We calculate the minimum direct gap of 10 crystals of four elements one by one with PBE0@PBE in GPAW 26.7.0 until one reaches 4.77 eV within 0.20 eV. A relaxation with PBE provides the crystal structures used here. The table below lists the known mean atomic mass of every candidate.

| candidate | structure | mean atomic mass (u) |
|---|---|---|
| MgBeCd2Te4 | Cm | 96.07 |
| KLaPdO3 | C2/m | 55.40 |
| Mg2ZrGeO6 | R3 | 30.85 |
| SbAsTe2S | C2/m | 96.79 |
| Sr2NbInN4 | C2/m | 54.87 |
| AlInSbP | Pmm2 | 73.63 |
| ZnCd5Se5S | Pm | 87.86 |
| Li2NbAsO6 | R3 | 27.77 |
| Zn2Al3InO8 | Cm | 32.47 |
| GaPb3PO7 | P6_3mc | 69.52 |

Among crystals of four elements, a higher mean atomic mass mostly goes with a smaller minimum direct gap, according to earlier results. The search uses this to pick the next candidate.

1. We calculate KLaPdO3 first and obtain 3.23 eV.
2. The result is too low. A lower mean atomic mass points to Zn2Al3InO8, with 32.47 u, and the calculation gives 4.71 eV.

This crystal meets the target of 4.77 eV, and the search stops.